This search determines the pressure that brings the volume per atom of AlGaBN3 (P3m1) to 9.27 Å³, within 0.02 Å³. Calculations use r2SCAN and are performed in the unnamed code. Runs are available only at the following settings: 0, 3, 6, 9 and 12 GPa.

The initial calculation at 3 GPa yields 9.15 Å³.

Because pressure lowers the volume per atom, and the value obtained so far is too low, the search moves to 0 GPa. This run gives 9.27 Å³.

This meets the target within the tolerance, which concludes the search.